Determination of the strain along [010] under uniaxial stress at which YSc2AlN4 (P2/m) attains a target volume per atom

Calculations with PET-OMAD-S in UPET 0.3.1 were used to establish the strain along [010] under uniaxial stress at which YSc2AlN4 (P2/m) attained a volume per atom of 11.09 Å³, with a tolerance of 0.01 Å³. The grid of settings comprised -4.5, -3, -1.5 and 0 % only.

The first run, at 0 %, gave 11.37 Å³. The result was too high. It is known that stretching a crystal usually gives it more volume. The search therefore moved to -1.5 %, and this run gave 11.28 Å³. The straight line through the previous two runs crossed the target at about -4.7 %. At -4.5 %, the setting nearest to this, the value was 11.09 Å³. This was within the tolerance, and the search ended.

Each calculation reported in this section appears in the table below, in the order in which it was run.

```json
[
  {"strain (%)": 0, "volume per atom (Å³)": 11.37},
  {"strain (%)": -1.5, "volume per atom (Å³)": 11.28},
  {"strain (%)": -4.5, "volume per atom (Å³)": 11.09}
]
```